Finding the biaxial strain in the (10-10) plane that gives Co5CuAg6 (P3m1) a chosen density

For Co5CuAg6 (P3m1), we look for the biaxial strain in the (10-10) plane at which the density equals 9.505 g/cm³ within 0.020 g/cm³. Each run uses MACE-MPA-0 in MACE 0.3.16. The setting must come from the list -3.6, -2.4, -1.2 and 0 %, as these are the only values at which a run is possible.

We begin at 0 % and obtain 9.394 g/cm³. So far the value is too low. Given that stretching a crystal usually lowers its density, the search turns to −1.2 %, where the calculation yields 9.518 g/cm³.

The result is close enough to the target of 9.505 g/cm³, so no further run is needed. To reach exactly 9.505 g/cm³, interpolation between the runs suggests about −1.07 %.